Finding the pressure that gives Li (bcc) a set lattice parameter a

We calculate the lattice parameter a of Li (bcc) with PBE in Quantum ESPRESSO at several values of the pressure until it equals 3.253 Å within 0.009 Å. The search is restricted to the settings 0, 1, 2 and 3 GPa.

The run at 2 GPa comes out at 3.302 Å. The current value is too high. As pressure usually shortens the lattice parameters, 3 GPa is the setting to try next. It gives 3.252 Å. The result is close enough to 3.253 Å, so the search is complete after two runs.